The aim is to find the share of Ba replaced by Ca that brings the formation energy of Ba3SrNb2O9 (P-3m1) to -2.906 eV/atom, to within 0.006 eV/atom. Each run is a calculation with PBEsol in the unnamed plane-wave code. Calculations are available only at 0, 33.3, 66.7 and 100 %.

The search begins at 33.3 %, which gives -2.922 eV/atom. This is below the target. One run does not show which way to go, so a second run is made at 0 %. It gives -2.986 eV/atom.

The last step went the wrong way, so the next run is at 66.7 %, on the other side. It gives -2.902 eV/atom. The result is within the tolerance, and with that the search is complete after three runs. An interpolation between runs places exactly -2.906 eV/atom at about 60.0 %.